For PbS (rock salt), the pressure is varied until the density comes to 8.05 g/cm³ within 0.08 g/cm³, with each run calculated by PBEsol in the unnamed code. Runs are possible only at the following settings: -2, -1, 0, 0.3, 0.7, 1.5, 5 and 10 GPa.

The search begins at 0 GPa, which gives 7.73 g/cm³. The value so far is too low. Because pressure raises the density, the next run uses 0.7 GPa, which gives 7.82 g/cm³. The linear estimate through the last two points is about 2.49 GPa. At 1.5 GPa, the nearest setting available, the result is 7.91 g/cm³. Since the value moved the right way but fell short, 5 GPa is tried next, with a result of 8.31 g/cm³. No available setting gives a result within the tolerance. The target 8.05 g/cm³ falls between the results for 1.5 GPa and 5 GPa, two neighbours, and 1.5 GPa comes closest at 7.91 g/cm³. Interpolating in a straight line gives about 2.73 GPa.